We search 10 crystals of space group P3m1 that contain tellurium for a volume per atom of 27.15 Å³ within 0.40 Å³. The volume per atom of each candidate is calculated separately with rVV10 in the unnamed plane-wave code.

The mean atomic mass of each candidate is already known and is listed below.

| candidate | mean atomic mass (u) |
|---|---|
| Nb2Sn2TeSeS6 | 69 |
| Re2TeSeS2 | 107 |
| Bi5SbTe7Se2 | 148 |
| V2Sn2TeSeS6 | 62 |
| NbWTe2S2 | 99 |
| Au2Ge2Te5 | 131 |
| Ta2Sn2TeSeS6 | 83 |
| ReWTe2Se2 | 131 |
| SbAs5Te7Se2 | 103 |
| GaGeBi3Te7 | 139 |

We rely on a trend found in earlier results for crystals of space group P3m1 that contain tellurium. A higher mean atomic mass there mostly comes with a larger volume per atom. This trend informs which candidate to try.

1. The first candidate is NbWTe2S2, with a volume per atom of 23.28 Å³.
2. The value lies below the target. The next choice is Au2Ge2Te5, with a higher mean atomic mass of 131 u. It gives 27.10 Å³.

The crystal therefore meets the target. No further candidates were examined.